Out of 12 crystals of space group Amm2, which one has a maximum zone-centre phonon frequency without LO shift of 644 cm⁻¹, to within 20 cm⁻¹? I calculated the candidates one by one with PBEsol in the unnamed plane-wave code.

For each candidate we already have the mean nearest-neighbour distance from earlier calculations:

\begin{tabular}{lr}
\hline
candidate & mean nearest-neighbour distance (Å) \\
\hline
GaIn3SbAs3 & 2.603 \\
BaNb6O16 & 1.977 \\
Ga3AlAs4 & 2.451 \\
TaWMoP3 & 2.459 \\
La2SiGe & 2.843 \\
Al3InN4 & 1.921 \\
BaSrTi2O6 & 2.062 \\
MoSiO5 & 1.803 \\
Ba2TiPbO6 & 2.118 \\
Al4Sb3As & 2.570 \\
Al4CoNiPt2 & 2.510 \\
TaNbVN3 & 2.144 \\
\hline
\end{tabular}

To choose the next candidate, it helps that for crystals of space group Amm2 a larger mean nearest-neighbour distance has mostly gone with a lower maximum zone-centre phonon frequency without LO shift in earlier results.

The first candidate is La2SiGe, with a maximum zone-centre phonon frequency without LO shift of 263 cm⁻¹. The value is below the target. A crystal with a smaller mean nearest-neighbour distance is needed, so I took TaWMoP3 (mean nearest-neighbour distance of 2.459 Å), and it gives 433 cm⁻¹. Drawing a straight line through the last two points, the target corresponds to a mean nearest-neighbour distance near 1.982 Å. The nearest remaining crystal is BaNb6O16 (1.977 Å), which gives 851 cm⁻¹. Fitting a straight line to the last two results suggests a mean nearest-neighbour distance of about 2.216 Å. Among the remaining candidates, TaNbVN3 (2.144 Å) is nearest, and it gives 635 cm⁻¹. This crystal matches the target within tolerance, which ends the search.